Data on Mg2Cu (Fddd): uniaxial stress versus strain along [010] under uniaxial stress

The aim here is to find the strain along [010] under uniaxial stress at which the uniaxial stress of Mg2Cu (Fddd) reaches 1.4 GPa within 0.2 GPa, using PBEsol calculations in VASP. Runs are available at -2, -1, +1 and +2 % and at no other settings, which means the setting in question can only be one of these.

The initial run is made at −2 % and gives −1.8 GPa. It is known that more stretching needs more tensile stress. With the current value too low, this pointed the search toward −1 %, and the run there gave −0.9 GPa. Drawing a straight line through the two most recent points puts the target at roughly +1.6 %, and the run at +2 %, the nearest available setting, yields 1.7 GPa. With the target enclosed by the runs at −1 % and +2 %, the calculation is repeated at +1 %, in between, yielding 0.9 GPa. Here the search stops short of success: the target 1.4 GPa lies between the results for +1 % and +2 %, with no setting in between, and neither result is within the tolerance. The closer one is +2 %, at 1.7 GPa, and linear interpolation suggests about +1.6 %.